Finding the pressure that gives CF4 (C2/c) the wanted minimum direct gap

Problem: at which pressure does the minimum direct gap of CF4 (C2/c) reach 11.092 eV, to within 0.080 eV? We answer this with mBEEF calculations in VASP. We did not relax the structures again, since they had already been relaxed with HSE06+D3. Keep in mind that calculations are available only at 0, 2, 4, 6 and 8 GPa, so the answer has to be one of these settings.

A first run at 0 GPa gives 9.974 eV. A value that is too low at an extreme setting leaves only one direction open. Accordingly, 4 GPa was examined next, and it gave 11.131 eV. This is within the tolerance, so the search stops here. If we interpolate between the runs, we expect precisely 11.092 eV at about 3.87 GPa.